### Finding the biaxial strain in the (001) plane at which Al2GaAs3 (Imm2) reaches a given density

The question is at which biaxial strain in the (001) plane the density of Al2GaAs3 (Imm2) reaches 4.216 g/cm³, within 0.006 g/cm³. I answered it with GFN1-xTB calculations in tblite. The setup allows runs at 0, +1, +2 and +3 % and at no other settings.

The first setting is 0 %. The result is 4.298 g/cm³. The value so far is too high. Since stretching a crystal usually lowers its density, the next run was +2 %, which gave 4.233 g/cm³. Since the last step helped but not enough, the next setting is +3 %, which gives 4.205 g/cm³. Between the neighbouring settings +2 % and +3 %, the result crosses 4.216 g/cm³, but neither one is within the tolerance. So no available setting meets the target. The closest result is 4.205 g/cm³, from +3 %. Linear interpolation puts 4.216 g/cm³ at about +2.6 %.